We seek the pressure that brings the mean nearest-neighbour distance of Ge7TeSe6 (C2/m) to 2.731 Å, within 0.003 Å, using PBEsol calculations in GPAW 26.7.0. Restriction: the setting is limited to 0, 1.5, 3 and 4.5 GPa.

The first run is at 4.5 GPa and gives 2.725 Å.

Result so far: too low. Known relation: pressure usually brings the atoms closer together. Next setting accordingly: 3 GPa. Value: 2.740 Å.

Search ended without a match. Adjacent settings 3 GPa and 4.5 GPa bracket 2.731 Å, yet neither is within the tolerance. The nearer result is that of 4.5 GPa, 2.725 Å. By linear interpolation, the target would be reached at about 3.9 GPa.